**Which biaxial strain in the (010) plane gives the wanted volume per atom for MnFeCo2 (P2/m)**

The task is to find the biaxial strain in the (010) plane at which the volume per atom of MnFeCo2 (P2/m) reaches 11.106 Å³, within 0.020 Å³. Calculations with PBEsol in VASP answer it. The search is limited to -1.2, 0, +1.2 and +2.4 %. Runs cannot be made at any other setting.

The first run is at 0 %. It gives 10.926 Å³. So far the result is too low. Since stretching a crystal usually gives it more volume, the search moves to +1.2 %. That run gives 11.092 Å³. The result meets the target of 11.106 Å³ within the tolerance. The search stops after two runs.